Among 14 crystals that contain silicon, which one has a minimum direct gap of 5.4 eV to within 0.2 eV? I find out by calculating candidates one by one with LAK, in VASP 6.6.1. The structures used here had been relaxed beforehand with PBEsol, not with the method of the calculations themselves.

I list the candidates with their mean atomic mass, which is known in advance.

```
candidate  structure  mean atomic mass (u)
Si7Sn          P-43m                  39.4
HfSi5N8          I-4                  30.8
Si5Ge2C3          C2                  32.2
Si5Sn          I-4m2                  43.2
SiGeO4          P2_1                  27.5
HfSiO4            P2                  45.1
Si3N4          I-43d                  20.0
SiO2        P4_12_12                  20.0
Si2GeSnO8       Cmmm                  31.3
SnSiO4            Pc                  35.1
In2SiGeO7         Cm                  40.2
ZrHfSi2O8      P-4m2                  37.8
SiO2            Ima2                  20.0
Si5Ge6Sn          C2                  57.9
```

Among crystals that contain silicon, a higher mean atomic mass has mostly gone with a smaller minimum direct gap in earlier results. I let this guide which candidate to try. For ZrHfSi2O8, the first candidate, the result is 4.1 eV. The result stays under the target, so the next candidate should have a lower mean atomic mass. For HfSi5N8, with 30.8 u, I get 4.4 eV. That is too low, so I turn to a crystal with a lower mean atomic mass: SiGeO4, whose mean atomic mass is 27.5 u. It gives 5.1 eV. Since the result lies below the target, I choose a candidate with a lower mean atomic mass. It is Si3N4 (20.0 u), and the result is 5.3 eV. This crystal fits 5.4 eV, and it ends the search after four runs.